The 13 crystals that contain antimony considered here are calculated one at a time with MACE-MPA-0+D3(BJ) in MACE 0.3.16, until one gives an elastic constant C33 of 216.04 GPa within 5.00 GPa.

The mean nearest-neighbour distance of each candidate is known from earlier calculations and is listed below.

| candidate | structure | mean nearest-neighbour distance (Å) |
|---|---|---|
| BiSbI6 | R3 | 3.0378 |
| Ga5SbAs2P2 | R3m | 2.4130 |
| BiSbSe3 | R3m | 2.8646 |
| B6Sb5N | P31m | 1.9765 |
| Sr4Sb2O | I4/mmm | 2.8226 |
| InSbTe2Se | R3m | 2.9251 |
| Bi3SbSe6 | R-3m | 2.8657 |
| Sb4Te3S3 | R3m | 2.8777 |
| Al4GaSb4P | R3m | 2.5589 |
| ScSb3Te5S | R3m | 2.9106 |
| In5SbAs2P2 | R3m | 2.6102 |
| K2Hg2SbAs | P-6m2 | 3.0082 |
| Al4InSb4P | I-4 | 2.5306 |

For crystals that contain antimony, earlier calculations indicate that the elastic constant C33 is mostly lower where the mean nearest-neighbour distance is larger. The selection of candidates follows this trend.

Starting with BiSbSe3, one obtains 39.03 GPa. With the result below the target, B6Sb5N follows, having a mean nearest-neighbour distance of 1.9765 Å, which is smaller. Its result is 218.02 GPa. As the value meets the target of 216.04 GPa within the tolerance, the search ends with this crystal.